For Ti3MoN2 (Imm2), the biaxial strain in the (100) plane is sought at which the density equals 5.993 g/cm³ within a tolerance of 0.009 g/cm³. The calculations are done with r2SCAN in VASP. Calculations can be carried out only at the following settings: -3, -2, -1 and 0 %.

The search begins at -3 %, where the result is 6.112 g/cm³. The current value is too high. It is known that stretching a crystal usually lowers its density, so the search continues with -1 %, which yields 5.998 g/cm³. The target is thus met within the tolerance, and the search concludes after two runs.